**ZnSiN2 (P3m1): biaxial strain in the (0001) plane needed for a chosen band gap**

This search looks for the biaxial strain in the (0001) plane that brings the band gap of ZnSiN2 (P3m1) to 2.30 eV, within 0.01 eV, using HSE06@PBE in GPAW. Geometries come from an earlier relaxation with PBEsol. Possible settings: -0.75, 0, +0.75 and +1.5 % only.

First run at +1.5 % gives 2.09 eV.

Result too low at the extreme setting used first. Only one side is left to try, starting with +0.75 %: 2.16 eV.

Following a straight line through the last two runs, about −0.75 % should hit the target. At −0.75 %, the nearest setting available, the result is 2.30 eV.

The search ends with this run, as the result lies within the tolerance.